### Which pressure gives Rb2Se (antifluorite) the wanted lattice parameter a

At which pressure does Rb2Se (antifluorite) have a lattice parameter a of 7.8569 Å, within 0.0100 Å? The calculations below, done with PBEsol in GPAW 26.7.0, answer this. The setup allows runs at 0, 0.5, 1 and 2 GPa and at no other settings.

The first run, at 0 GPa, gives 7.9408 Å. The value so far is too high. Since pressure usually shortens the lattice parameters, the next run was 0.5 GPa, which gave 7.8626 Å. This meets the target of 7.8569 Å within the tolerance, and the search stops after two runs.